Among 12 crystals that contain rhodium, we looked for a crystal whose Debye temperature came to 262.75 K, to within 9.00 K, running PET-OMat-S in UPET 0.3.1 for one candidate at a time.

Here is the volume per atom for each candidate, as known from earlier calculations.

```
candidate             volume per atom (Å³)
Al8Co3Ni4Rh (P4/mmm)                12.094
LuCoRh (Imma)                       15.954
RhRu11 (Amm2)                       13.785
AuRhSn2 (P-3m1)                     21.358
MnCoRhGe (F-43m)                    13.026
Cu7Rh (P-6m2)                       13.401
CuRh (Cm)                           13.155
Co2Rh (C2/m)                        12.068
Co4NiRh (P3m1)                      11.557
CaRh2O6 (P-31m)                     12.990
Al4NiCuRhRu (Pm)                    13.129
AlRh (NiAs type)                    14.220
```

We relied on a trend from earlier results for crystals that contain rhodium: a larger volume per atom mostly came with a lower Debye temperature.

We started with AlRh, which gave 405.29 K. Since the result was above the target, we moved to a larger volume per atom and took LuCoRh (15.954 Å³), which gave 265.96 K. This was the crystal we wanted, so we stopped there.